Which of 12 crystals of three elements has a shear modulus of 34.73 GPa, to within 5.00 GPa? I answer it with MACE-MPA-0 in MACE, one candidate after another. Here is the volume per atom for each candidate, as known from earlier calculations.

```
candidate        volume per atom (Å³)
TaNiO4 (Cmmm)                   11.52
KTe2O6 (Fd-3m)                  16.08
BaSr2O3 (Cmcm)                  18.97
HfW4C5 (P-6m2)                  10.69
ZrSnSe4 (Imma)                  28.21
Fe2NiPt (Cmmm)                  12.91
La6LuSc (Pmm2)                  34.48
ZnGeO3 (C2/m)                   11.03
ZrNbN2 (P4/mmm)                 11.64
Mg2PCl (P-6m2)                  22.82
Zr2HfN3 (Pmmn)                  12.05
Hf2Al3Rh (R-3m)                 16.86
```

Earlier results for crystals of three elements show that those with a larger volume per atom mostly have a lower shear modulus, and I use that to guide the choice.

For KTe2O6, the first candidate, the shear modulus comes out at 48.58 GPa. That is too high, so I take a crystal with a larger volume per atom next: BaSr2O3, whose volume per atom is 18.97 Å³. It gives 35.92 GPa. This meets the target 34.73 GPa within the tolerance, and the search ends with this crystal.